# Target band gap among crystals of four elements

Goal: a band gap of 0.52 eV ± 0.10 eV among 10 crystals of four elements. Candidates are calculated one by one (N12, VASP). Before these calculations, the structures were relaxed using r2SCAN.

Already available for all candidates is the mean atomic mass:

```
candidate   structure  mean atomic mass (u)
FeCoRuGe        F-43m                 72.12
MgZn3W4N8        C2/m                 66.74
MnCrCo2Ge2      P-3m1                 61.68
InPSe2S2           C2                 61.31
La2YCu3O6        C2/m                 54.45
MgAl2AgAu2      P-3m1                 96.68
FeCoRuGe         P3m1                 72.12
Lu2ScAlO6        C2/m                 51.79
MgZnW2N4         Imm2                 64.17
ScPSe2S2           C2                 49.67
```

In earlier results for crystals of four elements, mean atomic masses and band gaps mostly move in opposite directions, a higher mean atomic mass going with a smaller band gap. This guides the choice. The first run, for MgZn3W4N8, gives 0.41 eV. Below the target, so a lower mean atomic mass is needed: MgZnW2N4, at 64.17 u, gives 0.54 eV. This crystal is therefore the answer, found after two runs.